## A search over the strain along [111] under uniaxial stress for a target volume per atom in ZnTe (zinc blende)

The aim is a volume per atom of 29.784 Å³ for ZnTe (zinc blende), within 0.010 Å³, by changing the strain along [111] under uniaxial stress. Each setting was calculated with PET-OMat-S, using UPET. Since the calculations can only be done at 0, +0.5, +1 and +1.5 %, the question really comes down to which of these settings gets closest.

Starting at +0.5 %, the value is 29.624 Å³.

The current result is too low, and stretching a crystal usually gives it more volume. Putting those two together, the next setting to try was +1 %. It gave 29.705 Å³.

From the last two runs, a linear estimate gives about +1.49 %. Taking the nearest available setting, +1.5 %, the result is 29.789 Å³.

This is close enough to the target of 29.784 Å³, and the search ends after three runs.